Goal: find the biaxial strain in the (001) plane at which TiO2 (Fd-3m) has a birefringence of -0.034, within 0.003. We use LDA calculations in VASP 6.6.1. Values are available at 0, +0.75, +1.5 and +2.25 %. Other settings have no entries.

Run 1 is at +0.75 %. The result is -0.017.

The result is above the target. A second run at +1.5 % shows the direction. It gives -0.036.

The run at +1.5 % gives -0.036 and meets the target of -0.034. It took two runs in all.